The target for AlPt (P2_13) is a volume per atom of 13.96 Å³, within 0.04 Å³. The setting to find is the pressure, and r2SCAN calculations in VASP are used for it. Calculations can be done at 0, 3, 6, 9 and 12 GPa and at no other setting.

The first run, at 0 GPa, gives 14.51 Å³. So far the result is too high. We know that pressure lowers the volume per atom. That points to 3 GPa, which gives 14.30 Å³. The linear estimate from the last two runs is about 7.9 GPa. The closest available setting is 9 GPa, and it gives 13.94 Å³. Good enough. The search is finished.